This entry records a search for the biaxial strain in the (100) plane at which MnFe2Co (Cmmm) attains a density of states near the Fermi level of 1.181 states/eV per atom to within 0.009 states/eV per atom, using PBEsol in SIESTA. For this question the available runs cover 0, +1.5, +3 and +4.5 % only.

The search begins at 0 %, where the result is 1.276 states/eV per atom. Too high at the extreme setting, so the next run moves inward. At +3 % the result is 1.155 states/eV per atom.

Since the target falls between the values found at 0 % and at +3 %, +1.5 % is tried next. It gives 1.202 states/eV per atom. The search ends without a setting inside the tolerance. The target of 1.181 states/eV per atom lies between the results for +1.5 % and +3 %, which are neighbours among the available settings, but both miss it. The closest is +1.5 %, with 1.202 states/eV per atom. Interpolating linearly between them places the target at roughly +2.2 %.